Strain along [001] under uniaxial stress required for a target volume per atom in Al5Ag3 (Amm2)

The question was at which strain along [001] under uniaxial stress the volume per atom of Al5Ag3 (Amm2) reached 16.310 Å³, within 0.005 Å³. It was answered with PBEsol calculations in VASP. Runs were available for 0, +0.75, +1.5 and +2.25 %, and only for these.

The run at 0 % came first and yielded 16.247 Å³.

The value so far was too low. Because stretching a crystal usually gives it more volume, the next run used +0.75 %, which gave 16.277 Å³.

A linear estimate from the last two runs put the target at about +1.57 %. The run was made at +1.5 %, the closest setting available, and gave 16.311 Å³.

The search ended here, since the result was within the tolerance.

The table below lists each run described above, in chronological order.

```
strain (%)  volume per atom (Å³)
0                         16.247
0.75                      16.277
1.5                       16.311
```